Using CP2K with PBE+D4, we search for the biaxial strain in the (001) plane that gives BaHg (CsCl type) a volume per atom of 35.41 Å³, accepting any result within 0.09 Å³ of this value. Within the present set of calculations, the setting can take only the values -1, 0, +1 and +2 %, and values in between are not accessible.

At 0 %, the starting point of the search, the result is 35.60 Å³. As the current result is too high and stretching a crystal usually gives it more volume, the search continues on the side this indicates, with -1 %. That run gives 35.16 Å³. No available setting meets the tolerance. The target of 35.41 Å³ lies between the results for the neighbouring settings -1 % and 0 %, but neither comes close enough. The closer of the two is 0 %, with 35.60 Å³, and a straight line between the two results reaches the target at about -0.4 %.